## Searching crystals of space group P-6m2 that contain silicon for a target maximum zone-centre phonon frequency without LO shift

Among 11 crystals of space group P-6m2 that contain silicon, one with a maximum zone-centre phonon frequency without LO shift within 10 cm⁻¹ of 262 cm⁻¹ is sought. Calculations with PET-MAD-S 1.6 in UPET are run for one candidate at a time. The table below lists the bulk modulus of each candidate, taken from earlier calculations.

```
candidate  bulk modulus (GPa)
ZnCdSi                   61.4
AlW6SiC4                257.1
W2SiGe                  217.8
BaAlSi                   55.6
Zr6AlSiC4               149.7
Nb6AlSiC4               201.5
Mo2SiP                  197.2
Hf6AlSiC4               158.2
SrCdSi                   45.3
Zr4AlSiN2               140.6
W2SiB                   241.7
```

Among crystals of space group P-6m2 that contain silicon, a higher bulk modulus has mostly gone with a higher maximum zone-centre phonon frequency without LO shift in earlier results, and the search uses this as a guide. A first calculation for Mo2SiP yields a maximum zone-centre phonon frequency without LO shift of 456 cm⁻¹. That is too high, so a crystal with a lower bulk modulus comes next: ZnCdSi, with 61.4 GPa. It gives 308 cm⁻¹. Since the value is above the target, a candidate with a lower bulk modulus is chosen: SrCdSi, at 45.3 GPa. Its result is 266 cm⁻¹. This crystal is the one that was looked for, found after three runs.